Pressure and the lattice parameter c of Sr3SiS (P3m1)

The pressure is sought at which the lattice parameter c of Sr3SiS (P3m1) comes to 7.935 Å, to within 0.030 Å. Runs use PET-OMAD-S with UPET 0.3.1. The answer is limited to the computed settings, which are 0, 1, 2 and 4 GPa.

A first calculation at 2 GPa yields 7.739 Å.

So far the value is too low. It is known that pressure usually shortens the lattice parameters. Accordingly 1 GPa is tried next and yields 7.917 Å.

The result lies within the tolerance, and the search stops here.